### The density of Hf3Si3N8 (R3) as a function of biaxial strain in the (0001) plane

The question here: at what biaxial strain in the (0001) plane does the density of Hf3Si3N8 (R3) reach 7.18 g/cm³, within 0.02 g/cm³? We answer it with PBEsol calculations in Quantum ESPRESSO 7.5. Calculations can be done at 0, +1.5, +3 and +4.5 % and at no other settings.

We start at 0 % and get 7.52 g/cm³. So far the result is too high. We know that stretching a crystal usually lowers its density. That points us to +1.5 %, and this run gives 7.35 g/cm³.

Going by a straight line through the two latest runs, the target sits at about +3.0 %. We run at +3 % and obtain 7.19 g/cm³. This is within the tolerance, and no further runs are needed.